At which biaxial strain in the (0001) plane does the strain normal to the plane of HfRhGe (P-62m) come to 2.10 %, within 0.20 %? Calculations with r2SCAN in VASP answer this. Runs are available only at the following settings: -2, -1, +1 and +2 %.

The first calculation is done at -1 % and comes out at 1.17 %. The value so far is too low. Since a crystal that is stretched in a plane usually gets thinner across it, the next setting to try is -2 %, and it gives 2.21 %. This result is close enough to the target of 2.10 %, and the search stops after two runs. To hit 2.10 % exactly, interpolation between the runs gives a setting of about -1.89 %.